Target: a minimum direct gap of 0.349 eV for CdPbTe2 (I4/mcm), within 0.005 eV. Variable: pressure. Method: PBE in GPAW 26.7.0. The calculations can be done at 0, 1.5, 3 and 4.5 GPa and at no other setting.

The first run is at 0 GPa. It gives 0.408 eV. The first run used a setting at one end of the range. Its result was too high. Only settings on one side remain. The next run uses 1.5 GPa and gives 0.391 eV. Draw a straight line through the last two results. It meets the target at roughly 5.2 GPa. Next run: 4.5 GPa, giving 0.306 eV. From the last two runs, a straight line puts the target at about 3.0 GPa. At 3 GPa the value is 0.349 eV. This lies within the tolerance. The search ends.